Determination of the strain along [001] under uniaxial stress at which HfGe2SnO8 (I-4) attains a specified transverse strain

The aim is a transverse strain of −0.36 % (tolerance 0.04 %) for HfGe2SnO8 (I-4), to be reached by adjusting the strain along [001] under uniaxial stress. All runs are carried out with SevenNet at the SevenNet-l3i5 level. The available settings are restricted to -1.6, -0.8, +0.8 and +1.6 %.

At −0.8 %, a value of 0.19 % is obtained. The current value being too high, the next setting is taken on the side indicated by the fact that a crystal that is stretched in one direction usually shrinks across it. At +1.6 %, −0.37 % is found. Agreement with the target within the tolerance is reached, and the search is closed, two runs having been made.